For Al2AsP (P3m1), the aim is a density of 3.040 g/cm³, within 0.004 g/cm³. The biaxial strain in the (0001) plane is varied, and each setting is calculated with CHGNet 0.3.0 in the chgnet package. Runs can be carried out at -2, -1, 0, +1 and +2 %, and at no other setting.

The first setting tried is 0 %. It gives 3.017 g/cm³.
So far the value is too low. The relevant fact is that stretching a crystal usually lowers its density. Accordingly, -1 % is tried next. Its result is 3.042 g/cm³.
This meets the target of 3.040 g/cm³ within the tolerance. Two runs were needed in total.